The pressure at which Cs2PdC2 (P-3m1) reaches the volume per atom I was after

At which pressure does the volume per atom of Cs2PdC2 (P-3m1) come to 30.295 Å³, within 0.100 Å³? I tried to answer this with PBE calculations in GPAW. Only the following settings could be computed: 0, 0.5, 1 and 2 GPa.

I began with 2 GPa, which gives 28.038 Å³. So far the value was too low. It is well established that pressure lowers the volume per atom, so the next setting to try was 1 GPa, and it gave 29.038 Å³.

A straight line through the last two runs reaches the target at about −0.26 GPa. The nearest setting available is 0 GPa, and it gives 30.278 Å³. That result lies within the tolerance, so three runs were all it took.